On the biaxial strain in the (001) plane required for a chosen minimum optical phonon frequency in CaZnO2 (P-4m2)

Using the unnamed code at the PBEsol level, we search for the biaxial strain in the (001) plane at which CaZnO2 (P-4m2) attains a minimum optical phonon frequency of 179 cm⁻¹, to within 1 cm⁻¹. The settings considered here are limited to -1.5, -0.75, 0, +0.75 and +1.5 %.

At 0 %, the first run returns 186 cm⁻¹. This exceeds the target, and a single run does not indicate the direction of change, so a second run is performed at −0.75 %, giving 192 cm⁻¹. From a linear estimate through the last two points, the target should lie at roughly +0.88 %. At +0.75 %, the closest available setting, we obtain 180 cm⁻¹. The target is reproduced within the tolerance, and the search terminates at this point.